The aim here is to find the biaxial strain in the (0001) plane for which Hf3N2 (R-3m) has a mean nearest-neighbour distance of 2.255 Å, to within 0.001 Å. Calculations were carried out with SevenNet 0.13.0 at the SevenNet-l3i5 level. Runs are available at -2, -1, 0, +1 and +2 % and at no other settings.

The initial setting of 0 % results in 2.267 Å. The value obtained so far is too high. Since stretching a crystal usually moves its atoms apart, the next run was made at −1 %, which gives 2.261 Å. A linear estimate based on the last two points places the target near −2.0 %. We therefore ran at −2 %, the closest setting available, and obtained 2.255 Å. As this falls within the tolerance, the search stops, having taken three runs in total.

All runs described above are summarised below, in the order in which they were performed.

| strain (%) | mean nearest-neighbour distance (Å) |
|---|---|
| 0 | 2.267 |
| −1 | 2.261 |
| −2 | 2.255 |